Which of these 12 crystals that contain germanium has a formation energy of -2.74 eV/atom, within 0.10 eV/atom? To find out, we calculate the formation energy candidate by candidate, with MACE-MPA-0+D3(BJ) in MACE 0.3.16.

The following table gives the volume per atom for each candidate, as obtained in earlier calculations.

| candidate | structure | volume per atom (Å³) |
|---|---|---|
| Zr2HfGeO8 | C222 | 13.523 |
| Zn5Ge3O8 | Pm | 13.726 |
| Ge2SnS5O | P1 | 22.828 |
| KGaGeO4 | P6_3 | 16.201 |
| La2SiGeO7 | Cm | 15.248 |
| Mg2Ge3O8 | C2/m | 10.498 |
| Hf2TiGeO8 | P1 | 10.722 |
| Zr3TiNi4Ge4 | P-43m | 16.064 |
| TiGeO4 | P-42_1m | 9.965 |
| ZrSi4GeO12 | C222 | 15.858 |
| SiGe3S8 | I-42m | 21.678 |
| Be2SiGeAs2P2 | P1 | 17.783 |

The choice is guided by what earlier results show for crystals that contain germanium. Within this group, a larger volume per atom mostly comes with a higher formation energy.

1. We start the search with SiGe3S8 and obtain -0.45 eV/atom.
2. This is too high, so we turn to a crystal with a smaller volume per atom: Zr2HfGeO8, whose volume per atom is 13.523 Å³. It gives -3.11 eV/atom.
3. From a linear estimate based on the last two runs, the target should lie at a volume per atom near 14.657 Å³. The closest candidate left is La2SiGeO7, with 15.248 Å³. Its result is -3.10 eV/atom.
4. That lies below the target, so we look for a larger volume per atom. The choice is KGaGeO4, whose volume per atom is 16.201 Å³, and the result is -2.04 eV/atom.
5. A linear estimate gives a volume per atom of about 15.572 Å³. Among the remaining candidates, ZrSi4GeO12 comes closest at 15.858 Å³. It gives -2.78 eV/atom.

This is close enough to the target, so we have found the crystal in question.